**Elastic constant C44 across crystals of space group P-3m1 that contain tin**

Using PBEsol in the unnamed code, candidates from 12 crystals of space group P-3m1 that contain tin are calculated one after the other until one has an elastic constant C44 within 3.00 GPa of 82.88 GPa.

Earlier calculations already give the volume per atom of every candidate, listed below.

| candidate | volume per atom (Å³) |
|---|---|
| Ni5CuSn6 | 16.978 |
| SrSn2Sb2 | 32.416 |
| Nb3SnPb2O9 | 13.127 |
| Hg2SnS3 | 21.143 |
| Sr2MnSnO6 | 13.864 |
| Zn2SnS3 | 18.188 |
| CoAuSn2 | 18.959 |
| CuAu5Sn6 | 21.781 |
| Mg2SnS3 | 19.660 |
| Ba3Ti2SnO9 | 12.990 |
| Cd2SnS3 | 20.970 |
| Ba3ZrSn2O9 | 14.189 |

Among crystals of space group P-3m1 that contain tin, a larger volume per atom has mostly gone with a lower elastic constant C44 in earlier results, so the choice is made with that in mind.

Starting with Zn2SnS3, the result is 40.04 GPa. Below target, so the next pick is Ba3Ti2SnO9, whose volume per atom, 12.990 Å³, is smaller. Result: 104.54 GPa. The two most recent results, joined by a straight line, point to a volume per atom of roughly 14.736 Å³. Ba3ZrSn2O9, with 14.189 Å³, is the nearest remaining candidate, and its calculation gave 99.03 GPa. The linear estimate from the last two results is a volume per atom of about 17.703 Å³. Of the crystals left, Ni5CuSn6, at 16.978 Å³, is nearest, and it gives 80.87 GPa. This is the crystal we were looking for, so the search stops here.